Crystals of space group Fm-3m that contain oxygen: search for a crystal with the required lattice parameter a

Which of 12 crystals of space group Fm-3m that contain oxygen has a lattice parameter a of 7.9309 Å, within 0.0300 Å? Candidates were calculated one at a time using SevenNet-l3i5 in SevenNet.

The mean atomic mass of each candidate was already known and is listed below.

\begin{tabular}{lr}
\hline
candidate & mean atomic mass (u) \\
\hline
TaFeSn2O6 & 57 \\
Sc2TiAlO6 & 26 \\
Ba2LiReO6 & 56 \\
InRePb2O6 & 81 \\
Ba2YNbO6 & 55 \\
TaSn2BiO6 & 72 \\
Ca2ZrTiO6 & 32 \\
HfTiPb2O6 & 74 \\
BaSrRu2O6 & 52 \\
MgCd2TeO6 & 47 \\
Li2TaNbO6 & 38 \\
LaNbPb2O6 & 74 \\
\hline
\end{tabular}

For crystals of space group Fm-3m that contain oxygen, earlier results indicated that the lattice parameter a was mostly larger where the mean atomic mass was higher. The search made use of this. The first candidate was InRePb2O6, with a lattice parameter a of 8.2362 Å. With the result too high, the search moved to a lower mean atomic mass: TaSn2BiO6 (72 u), which gave 8.5467 Å. TaSn2BiO6 did not follow the rule of thumb: its result moved away from the target. The mean atomic mass alone was therefore not decisive, and further candidates were calculated. With the result too high, the search moved to a lower mean atomic mass: Li2TaNbO6 (38 u), which gave 7.9470 Å. The result met the target of 7.9309 Å within the tolerance, so this was the crystal being sought.